### Searching crystals of space group Pm for a given shear modulus

Among 15 crystals of space group Pm, one is sought whose shear modulus is 90.91 GPa, within 3.00 GPa. Each candidate is calculated in turn, using PET-OMAD-S in UPET. The table below lists the formation energy of each candidate. These values come from earlier calculations.

| candidate | formation energy (eV/atom) |
|---|---|
| AlGa3As2P2 | -0.391 |
| Si12GeC3 | 0.218 |
| Mo4SiGe7 | -0.293 |
| AlIn5Sb4AsN | 0.014 |
| In4As2PN | -0.054 |
| AlIn3Sb2As2 | -0.151 |
| Ti5Pt3Si8 | -0.680 |
| Si5Ge6Sn | 0.040 |
| Al2GaBP2N2 | -0.585 |
| Al2Ga2P3N | -0.411 |
| GaSbAs2 | 0.008 |
| Ga7BP8 | -0.352 |
| TiPd2PtSi3Ge | -0.549 |
| AlGaIn3Sb5 | -0.081 |
| Zr3TiSi4 | -0.970 |

The choice is guided by earlier results. For crystals of space group Pm, those with a higher formation energy mostly show a lower shear modulus. The first candidate is Ga7BP8. Its shear modulus comes out as 53.07 GPa. This is too low. So the next candidate should have a lower formation energy. It is Ti5Pt3Si8, with a formation energy of -0.680 eV/atom. It gives 46.32 GPa. The result for Ti5Pt3Si8 goes the wrong way. The formation energy is therefore not the only factor. The search continues. Since the value was too low, I went for Zr3TiSi4, with a lower formation energy of -0.970 eV/atom. It came out at 91.91 GPa. The value is close enough to 90.91 GPa. This crystal is therefore the answer.